Finding the right biaxial strain in the (0001) plane for a chosen density in GaInN2 (R3m)

The goal is a density of 6.32 g/cm³ for GaInN2 (R3m), give or take 0.01 g/cm³. The question is what biaxial strain in the (0001) plane gets there. We use revPBE+D3 calculations in SIESTA to find out. Runs were possible at a fixed set of settings only. These were 0, +0.75, +1.5 and +2.25 %.

The search begins at 0 %, with a result of 6.39 g/cm³. It is known that stretching a crystal usually lowers its density. With the value too high, the search turns to +0.75 %. The result there is 6.32 g/cm³. This is close enough to the target of 6.32 g/cm³. The search stops after two runs.